Selecting from crystals that contain iodine by static permittivity

The question was which of 10 crystals that contain iodine came to a static permittivity of 13.58, within 0.40. Candidates were calculated one after the other with PBE in VASP 6.6.1. Values of minimum direct gap from earlier calculations, one per candidate:

```
candidate  structure  minimum direct gap (eV)
Cs2IBr        P4/mmm                    3.731
RbNaHI          P4mm                    3.613
Na3I2Cl        P-3m1                    3.291
NaAlAsI         Fmmm                    1.347
Sr2IN           R-3m                    1.944
CsNaI2         P-3m1                    3.536
K2IBr         P4/mmm                    3.352
Li2HIO          Pnma                    4.380
Cs2IF           R-3m                    3.576
CsKICl           R3m                    3.793
```

Guide for the choice: in earlier results for crystals that contain iodine, those with a larger minimum direct gap mostly had a lower static permittivity.

First candidate: RbNaHI. Its static permittivity came out as 8.32.

Since the value was too low, the next candidate needed a smaller minimum direct gap. Sr2IN, at 1.944 eV, was run and gave 16.48.

Result too high. Moved to a larger minimum direct gap with Na3I2Cl (3.291 eV): 8.32.

Stopped the search after three runs. The results and the search rule placed the minimum direct gap of the wanted crystal between 1.944 eV and 3.291 eV. No remaining candidate had a minimum direct gap in that range. The closest was Sr2IN, with 16.48.